**Determination of the biaxial strain in the (001) plane at which Mg3Zn4CdO8 (Pm) attains a specified band gap**

Calculations with vdW-DF2, carried out in SIESTA 5.4.2, were used to determine the biaxial strain in the (001) plane at which the band gap of Mg3Zn4CdO8 (Pm) equals 1.57 eV within 0.01 eV. Prior to these calculations, all structures had been relaxed using r2SCAN. Results exist for the settings -1.2, 0, +1.2 and +2.4 % only. Intermediate settings were not computed.

The first run, at 0 %, gives 1.71 eV.

As the result exceeds the target and its dependence is not yet known, a further run is made at +1.2 %. It gives 1.64 eV.

On a straight line through the last two results, the target lies at approximately +2.4 %. At +2.4 %, the closest available setting, the value is 1.56 eV.

With this result the target of 1.57 eV is met within the tolerance, and the search ends.